The aim is a surface energy of 0.756 J/m² (within 0.060 J/m²) among 11 films with (11-20) faces. PBE calculations in the unnamed plane-wave code treat one candidate at a time.

From earlier calculations, the mean nearest-neighbour distance of every candidate is already known and is given in the following table.

| candidate | crystal structure | film | mean nearest-neighbour distance (Å) |
|---|---|---|---|
| Ag2F(11-20) | CdI2 type | 6.1 Å | 2.454 |
| AlBiO3(11-20) | R3c | 5.4 Å | 1.893 |
| CaSi2(11-20) | R-3m | 7.8 Å | 2.530 |
| MgZn3O4(11-20) | R-3m | 4.6 Å | 2.027 |
| Ga3InP4(11-20) | P3m1 | 7.9 Å | 2.371 |
| AlGa2AsP2(11-20) | P3m1 | 7.9 Å | 2.374 |
| MoSiC2(11-20) | P6_3mc | 7.8 Å | 1.894 |
| Si5Pb3(11-20) | R3m | 10.7 Å | 2.527 |
| CuBi(11-20) | NiAs type | 4.4 Å | 2.613 |
| In3AsP2(11-20) | P3m1 | 4.3 Å | 2.537 |
| AlN(11-20) | wurtzite | 7.8 Å | 1.848 |

Among films with (11-20) faces, a larger mean nearest-neighbour distance has mostly gone with a lower surface energy in earlier results. The choice of candidates follows this trend.

Starting with In3AsP2(11-20) yields 0.420 J/m². Next is AlGa2AsP2(11-20), whose mean nearest-neighbour distance of 2.374 Å is smaller. Its result is 0.706 J/m². This crystal is the one sought, and the search ends after two runs.